Screening crystals of four elements by minimum direct gap

The question here is which of 9 crystals of four elements has a minimum direct gap of 1.1 eV, within 0.1 eV. The minimum direct gap is calculated one candidate at a time with r2SCAN in the unnamed plane-wave code.

From previous calculations, the mean nearest-neighbour distance is known for all of the candidates. These values are collected in the table.

```
candidate           mean nearest-neighbour distance (Å)
MoSnH2O6 (R-3)                                     1.55
Al2Ga4AsP5 (Pmm2)                                  2.37
BaCaZr2O6 (Amm2)                                   2.16
Al2CuAsSe2 (I-4m2)                                 2.42
Zn2CdWO6 (Imm2)                                    1.93
K2Ge2Pb2O7 (P-3)                                   1.98
ScAl2InO6 (P2_1/c)                                 1.83
AlGaCu2Te4 (I-4)                                   2.59
MgBeSi2As4 (I-4)                                   2.35
```

Earlier results for crystals of four elements show that those with a larger mean nearest-neighbour distance mostly have a lower value of the minimum direct gap. This was used to guide the choice of candidates.

1. Al2Ga4AsP5 is calculated first, with a result of 1.9 eV.
2. Since the result is above the target, a crystal with a larger mean nearest-neighbour distance is chosen next. This is AlGaCu2Te4, whose mean nearest-neighbour distance is 2.59 Å, and it gives 1.1 eV.

This matches the target of 1.1 eV within the tolerance, so the search among the crystals ends here.